**A hunt through crystals that contain boron for a target minimum direct gap**

We are looking for a crystal with a minimum direct gap of 4.309 eV, within 0.200 eV, among 10 crystals that contain boron. The minimum direct gap of each candidate is calculated with LDA in CP2K, one by one. Before these calculations, the structures had been relaxed with PBEsol.

The mean atomic mass of every candidate is already known:

```
candidate   structure  mean atomic mass (u)
LaSc3B4O12        R32                 25.45
GaBP2            P3m1                 35.62
Y2Al3BN6           Cm                 29.47
Al3GaB2P6        P31m                 29.84
Al2InB3N6          Cm                 23.77
AlB2N3           P3m1                 15.10
LaB3O6           C2/c                 26.73
GaBAs2            R3m                 57.59
Al3In2BN6          Cm                 33.79
LaCo3B4O12        R32                 27.55
```

Past results for crystals that contain boron point the way, since a higher mean atomic mass in these crystals has mostly come with a smaller minimum direct gap.

1. The search begins with Y2Al3BN6, giving 2.248 eV.
2. That is too low, so the next pick has a lower mean atomic mass: AlB2N3, at 15.10 u. It gives 4.189 eV.

That matches the target of 4.309 eV, so this crystal is the one the search was after.